### Biaxial strain in its plane needed for PbO (single layer) to reach a target band gap

The task was to find the biaxial strain in its plane at which the band gap of PbO (single layer) reached 2.601 eV, within 0.009 eV. This was determined with PBE calculations in GPAW 26.7.0. Runs were possible only at -0.5, 0, +0.5 and +1 %.

A first calculation at 0 % returned 2.552 eV. This was too low. With only one run, the direction was not yet known, so a second run was made at +0.5 %. It gave 2.491 eV. A straight-line estimate through the last two results gave roughly −0.40 %. Rounded to the nearest available setting, −0.5 %, this yielded 2.600 eV. This satisfied the target value, 2.601 eV, within the tolerance. The search was stopped after three runs.

The runs described above are listed below in the order in which they were carried out.

| strain (%) | band gap (eV) |
|---|---|
| 0 | 2.552 |
| 0.5 | 2.491 |
| −0.5 | 2.600 |